### Searching over the thickness of a film with (11-20) faces to reach a target density of states near the Fermi level for NbWMo (P3m1)

Our goal was a density of states near the Fermi level of 1.11 states/eV per atom, within 0.02 states/eV per atom, for NbWMo (P3m1). The question was which thickness of a film with (11-20) faces gave this, and we found out by calculation with PBEsol in PySCF. We restricted ourselves to 4.5, 6.7, 9 and 11.2 Å, because no calculations could be carried out at any other setting.

The first run, at 11.2 Å, gave 0.69 states/eV per atom. We had started at one end of the range, and the result there was already too low. Because no setting lay further out on that side, the search could only continue in the other direction. The next run used 6.7 Å and returned 0.96 states/eV per atom. The direction was right and the step too small. A run further on, at 4.5 Å, gave 1.11 states/eV per atom. This was within the tolerance, so the search stopped here.